For Ga4Sb3P (Amm2), the share of Ga replaced by Al is varied until the lattice parameter b is within 0.0030 Å of 8.4541 Å. The runs use PET-OMAD-S in UPET. No runs can be made at settings other than 0, 25, 50, 75 and 100 %.

The first run, at 100 %, gives 8.4623 Å. The first run used the setting at one end of the range. Its value was too high. Only settings on one side are left, so 50 % is next. It gives 8.4408 Å.

A straight line through the last two runs reaches the target at about 81 %. The nearest available setting is 75 %, which gives 8.4540 Å. This is within the tolerance, and the search ends here.